Task: search 16 fluorine-doped crystals for a gap between filled and empty levels of 0.9 eV within 0.1 eV, running HSE06 in the unnamed code for one candidate at a time.

Below, distance to the site's neighbours for each candidate, taken from earlier calculations.

```
candidate  crystal structure                     defect  mean distance to neighbours (Å)
SrRuTeO6                P312  F-doped, cell of 27 atoms                            2.198
Ta2VO6              P4_2/mnm  F-doped, cell of 36 atoms                            2.195
KNbO3                   Amm2  F-doped, cell of 40 atoms                            2.236
InAgSe2O8               C2/m  F-doped, cell of 48 atoms                            1.938
CrIn2TeO8               Cmmm  F-doped, cell of 24 atoms                            2.004
Zn2BiSbO6                R-3  F-doped, cell of 30 atoms                            2.246
MgSiN2                Pna2_1  F-doped, cell of 32 atoms                            1.874
CuPN2                  I-42d  F-doped, cell of 32 atoms                            1.913
ZnGeN2                Pna2_1  F-doped, cell of 32 atoms                            2.217
Ba2LaRuO6                P-1  F-doped, cell of 40 atoms                            2.153
BaSi2                   Pnma  F-doped, cell of 24 atoms                            2.574
Mg2V2O7                 C2/m  F-doped, cell of 33 atoms                            1.954
NiMoO4                  P2/c  F-doped, cell of 24 atoms                            2.088
Ba2LaTaO6                R-3  F-doped, cell of 30 atoms                            2.287
Hf3N4                  I-43d  F-doped, cell of 28 atoms                            2.551
SrTiO3                I4/mcm  F-doped, cell of 40 atoms                            2.111
```

Earlier results for fluorine-doped crystals show distance to the site's neighbours and gap between filled and empty levels mostly moving in opposite directions: a larger distance to the site's neighbours, a smaller gap between filled and empty levels. The next candidate is chosen accordingly. The search begins with F-doped MgSiN2, giving 3.9 eV. Too high, so the next pick has a larger distance to the site's neighbours: F-doped Ba2LaTaO6, 2.287 Å, giving 0.0 eV. A linear estimate places the target at about 2.192 Å in distance to the site's neighbours. Of the remaining crystals, F-doped Ta2VO6 (2.195 Å) is nearest. Result: 0.9 eV. This crystal meets the tolerance and ends the search.